The strain normal to the plane of HfRuPb2O6 (I4/m) is to reach -0.65 % within 0.20 %. The biaxial strain in the (110) plane needed is found by calculations with PBEsol in VASP 6.6.1. Runs are possible only at -2.4, -1.2, +1.2 and +2.4 %.

At -2.4 % the value is 1.62 %. As a crystal that is stretched in a plane usually gets thinner across it, a value that is too high points to +1.2 %. That run gives -0.74 %. The search is complete after two runs, as this result lies within tolerance.